# Picking a crystal by its band gap from crystals of space group Cm that contain sulfur

I look among 9 crystals of space group Cm that contain sulfur for one with a band gap of 0.47 eV, within 0.04 eV. Each candidate is calculated separately with PBE in the unnamed code. For each candidate I already have the mean atomic mass, shown in the table below.

| candidate | mean atomic mass (u) |
|---|---|
| ZnHgS2 | 83 |
| ZnCd3Se2S2 | 78 |
| Cd5Se2S3 | 82 |
| Mg3Zn2HgSe2S4 | 58 |
| Mg4ZnHgSe2S4 | 54 |
| Na4GeCS6 | 31 |
| Mg5HgSe2S4 | 51 |
| Zn4Cd2TeSe2S3 | 72 |
| Zn5HgSe2S4 | 68 |

To pick candidates, I rely on what earlier results show for crystals of space group Cm that contain sulfur: those with a higher mean atomic mass mostly have a smaller band gap. For Mg4ZnHgSe2S4, the first candidate, I get a band gap of 1.49 eV. Too high. The next candidate should have a higher mean atomic mass, so I pick ZnHgS2 (83 u), which gives 0.48 eV. It matches the target of 0.47 eV within the tolerance, so this is the crystal I was looking for.